# Finding the biaxial strain in the (100) plane that gives Hf2TiSnS8 (Cm) the wanted in-plane stress

We want the biaxial strain in the (100) plane at which Hf2TiSnS8 (Cm) has an in-plane stress of -5.52 GPa, within 0.50 GPa. The calculations for this are done with PBE+D3(BJ) in VASP. Only the settings -3, -1.5, +1.5 and +3 % can be used for the runs, so we have to pick from this list.

At +3 %, the first calculation gives 4.29 GPa. So far the value is too high. Here some physics helps: more stretching needs more tensile stress. Following that, we try +1.5 % and get 2.28 GPa. The linear estimate from the last two runs is about -4.3 %. The closest setting we can use is -3 %, which gives -5.43 GPa. We have hit the target of -5.52 GPa closely enough, so no more runs are needed. In total the search took three runs.